**Tuning the mean nearest-neighbour distance of LaCu2 (P6/mmm) by pressure**

At which pressure does the mean nearest-neighbour distance of LaCu2 (P6/mmm) come to 2.727 Å, to within 0.001 Å? Calculations with PBE in VASP are used to find out. Runs are limited to 0, 1, 2 and 3 GPa.

A first calculation at 3 GPa yields 2.698 Å.

Pressure usually brings the atoms closer together, and the value so far is too low. The next run accordingly uses 1 GPa and yields 2.717 Å.

The linear estimate is -0.1 GPa. The next run is therefore at 0 GPa, and it gives 2.727 Å.

The deviation from the target is within the tolerance, which ends the search.